**Search of films that contain bismuth for a crystal of given surface energy**

Using SevenNet-l3i5 in SevenNet, I calculate the surface energy of one candidate at a time, looking among 12 films that contain bismuth for a value of 0.357 J/m² within 0.020 J/m².

Earlier calculations give the mean nearest-neighbour distance of each candidate:

```
candidate       crystal structure    film  mean nearest-neighbour distance (Å)
Li5Bi(10-10)                  R32   9.1 Å                                2.812
RhBi(10-10)             NiAs type  10.9 Å                                2.755
Bi2SeO2(101)               I4/mmm   3.7 Å                                2.319
NaBiTe2(11-20)               R-3m   6.8 Å                                3.099
Bi4Te3(11-20)                R-3m   4.4 Å                                3.019
TlBiSeS(100)                 C2/m  22.6 Å                                2.947
NaBi(101)                  P4/mmm  14.1 Å                                3.311
Mn2BiSb(11-20)              P-6m2   4.2 Å                                2.663
Ba2TaBiO6(010)               C2/m   6.0 Å                                2.127
AgSnBi(11-20)                R-3m   4.5 Å                                2.864
CuBi2(101)                 I4/mcm  11.0 Å                                2.737
GaInBi2(001)             P4_2/nmc  19.7 Å                                3.014
```

For films that contain bismuth, earlier results show mean nearest-neighbour distance and surface energy mostly moving in opposite directions: a larger mean nearest-neighbour distance usually means a lower surface energy. I pick candidates accordingly.

First, TlBiSeS(100): 0.121 J/m². The result is below the target. Next is Mn2BiSb(11-20), whose mean nearest-neighbour distance is smaller at 2.663 Å. It gives 0.679 J/m². A linear estimate places the target at about 2.827 Å in mean nearest-neighbour distance. Among the remaining crystals, Li5Bi(10-10) (2.812 Å) is nearest. Its result is 0.352 J/m². That puts it within the tolerance of the target, so this is the crystal sought, found after three runs.